The aim here is to find the pressure at which the maximum zone-centre phonon frequency without LO shift of CaMgC2O6 (R-3) reaches 1478.44 cm⁻¹, within 3.00 cm⁻¹. The calculations use PBEsol in VASP. Only the settings 0, 3, 6 and 9 GPa were available for the calculations.

The first run, at 0 GPa, gives 1441.50 cm⁻¹.

Because the starting setting was already at the edge of the range, a result that is too low leaves the search with only one direction to move in. Trying 3 GPa next gives 1457.98 cm⁻¹.

From the last two runs, a linear estimate gives about 6.7 GPa. We take the nearest available setting, 6 GPa, and obtain 1473.32 cm⁻¹.

The step helped but fell short, so we push on to 9 GPa. The result is 1487.86 cm⁻¹.

The settings 6 GPa and 9 GPa are neighbours, and the target of 1478.44 cm⁻¹ lies between their results, yet neither result falls within the tolerance. The closer of the two is 6 GPa, with 1473.32 cm⁻¹. A straight line between the two results reaches 1478.44 cm⁻¹ at about 7.1 GPa.

All of the runs described above are gathered in the table that follows, in the order they were made.

| pressure (GPa) | max. phonon at Γ, no LO shift (cm⁻¹) |
|---|---|
| 0 | 1441.50 |
| 3 | 1457.98 |
| 6 | 1473.32 |
| 9 | 1487.86 |